### Which biaxial strain in the (0001) plane brings K2TaNbO6 (R3m) to the target effective electron mass?

This part looks for the biaxial strain in the (0001) plane that gives K2TaNbO6 (R3m) an effective electron mass of 1.61 mₑ, within 0.02 mₑ. All runs use PBE in GPAW 26.7.0. The settings we can compute are limited to 0, +1.5, +3 and +4.5 %.

At +1.5 %, the first run gives 0.79 mₑ.
The result is too low, and with just one run the direction is unclear. We therefore try 0 %, which gives 0.64 mₑ.
This went in the wrong direction, so we switch to +3 % on the other side, which gives 1.61 mₑ.
With that, the result is within the tolerance and the search is done.